### The mean nearest-neighbour distance of La2MnAlO6 (P4/mmm) as a function of pressure

This section follows a search for the pressure at which the mean nearest-neighbour distance of La2MnAlO6 (P4/mmm) equals 2.0329 Å within 0.0020 Å, using PBEsol in VASP 6.6.1. It is worth keeping in mind that the runs are limited to a fixed set of settings, namely 0, 2.5, 5 and 10 GPa.

The search begins at 0 GPa, where the value is 2.0501 Å.

Our current result is too high. We know from physics that pressure usually brings the atoms closer together. This points to 2.5 GPa as the next setting, and the calculation gives 2.0419 Å.

Drawing a straight line through the last two results, we expect the target near 5.2 GPa. We run the closest available setting, 5 GPa, and obtain 2.0341 Å.

This is within the tolerance of the target, so the search ends here.